## Screening crystals that contain silicon for a target band gap

We search 10 crystals that contain silicon for a crystal with a band gap of 9.9 eV, accepting deviations up to 0.2 eV. Each candidate is calculated separately with LC-ωPBE in VASP. The structures used here were not relaxed in the present calculations but had previously been relaxed with HSE06. Already available for every candidate is the mean atomic mass, listed in the following table.

| candidate | structure | mean atomic mass (u) |
|---|---|---|
| Zn4SiGe3O12 | R3 | 34.97 |
| MgSiO3 | Cmcm | 20.08 |
| MgGa2SiAs4 | Ama2 | 61.44 |
| ZnSiO3 | R3c | 28.29 |
| SiTe2 | P4_12_12 | 94.43 |
| Si3Ge3N8 | R3 | 29.59 |
| MgGa2SiAs4 | I-4 | 61.44 |
| Zn4Si3GeO12 | R3 | 30.52 |
| MgGa2SiAs4 | I-42m | 61.44 |
| MgGa2SiAs4 | Aem2 | 61.44 |

For crystals that contain silicon, earlier results indicate that a higher mean atomic mass mostly comes with a smaller band gap, so the next candidate is picked accordingly.

1. The search starts with Zn4Si3GeO12, whose band gap is calculated to be 11.1 eV.
2. To bring the value down toward the target, a crystal with a higher mean atomic mass is chosen next: Zn4SiGe3O12, at 34.97 u, which gives 9.8 eV.

That agrees with the target of 9.9 eV closely enough, so this is the crystal in question, and the search stops.